Calculations with MACE-MPA-0 in MACE 0.3.16 are used, one candidate at a time, to find which of 10 crystals that contain molybdenum has a density of 10.03 g/cm³ to within 0.10 g/cm³.

Already known for all candidates, the mean atomic mass is collected in the table below.

| candidate | mean atomic mass (u) |
|---|---|
| Ta2MoSi6 (I4/mmm) | 69.6 |
| AlFeMo (I4mm) | 59.6 |
| Ni2Mo (Immm) | 71.1 |
| MoSb (CsCl type) | 108.9 |
| CrMoC2 (P-3m1) | 43.0 |
| ZrCr2MoN4 (P-3m1) | 43.4 |
| WMo3C4 (Imm2) | 65.0 |
| TiMo5 (P2/m) | 87.9 |
| W3Mo5N8 (P3m1) | 71.5 |
| VMoN (I4_1md) | 53.6 |

Within crystals that contain molybdenum, earlier results show that the density is mostly higher where the mean atomic mass is higher. This tendency guides the selection. For AlFeMo, the first candidate, the density comes out as 7.50 g/cm³. Too low a result points to a higher mean atomic mass, and TiMo5, at 87.9 u, is calculated next, yielding 9.27 g/cm³. To bring the value up, the next candidate is MoSb, whose mean atomic mass is higher at 108.9 u. The result is 9.99 g/cm³. Here the tolerance is met, and this crystal is the one that was looked for.